Target: mean nearest-neighbour distance of Re2MoO9 (P4/mmm) equal to 1.8634 Å, tolerance 0.0020 Å. Variable: biaxial strain in the (100) plane. Method: PBEsol. Program: VASP. Runs are available only at the following settings: -2, -1, 0, +1 and +2 %.

At 0 %, the calculated value is 1.8767 Å.

The current result is too high. It is known that stretching a crystal usually moves its atoms apart. Accordingly, -1 % is chosen next. Result: 1.8648 Å. The search is terminated: the tolerance is satisfied after two runs.